## A screen of sheets that contain germanium by ionisation energy

The task is to find, among 9 sheets that contain germanium, one with an ionisation energy of 6.237 eV, to within 0.100 eV. Each candidate is calculated separately with HSE06@PBE in GPAW. The crystal structures were relaxed beforehand with PBE+D3(BJ), a different method from the one used for the values here.

The following table collects the band gap of the candidates from earlier calculations.

```
candidate          form  band gap (eV)
SiGe5P6        2 layers          1.344
GeP            3 layers          0.988
GeSnS4     single layer          1.739
CdGeCl6    single layer          3.876
Hg2GeO4        2 layers          3.696
Ge2CO2     single layer          3.055
SiGeP2     single layer          2.386
GeAsSe         2 layers          2.448
ZnGeBr6    single layer          2.479
```

Earlier data on sheets that contain germanium show a tendency that helps here. Those with a larger band gap mostly also have a higher ionisation energy, and the next candidate is chosen accordingly.

1. We begin with Hg2GeO4. Its ionisation energy comes out as 7.969 eV.
2. Because this is too high, we try SiGeP2, which has a smaller band gap (2.386 eV), and obtain 6.035 eV.
3. Joining the last two results by a straight line, the target falls at a band gap of roughly 2.523 eV. Among those left, ZnGeBr6 with 2.479 eV is nearest, and its result is 7.753 eV.
4. That is too high, so the next candidate has a smaller band gap: GeAsSe, with 2.448 eV. It gives 6.105 eV.

After four runs, the search ends without a match. The results so far and the rule that guided the search place the wanted crystal at a band gap between 2.448 eV and 2.479 eV, yet none of the untried candidates falls in that range. The closest result was that of GeAsSe, at 6.105 eV.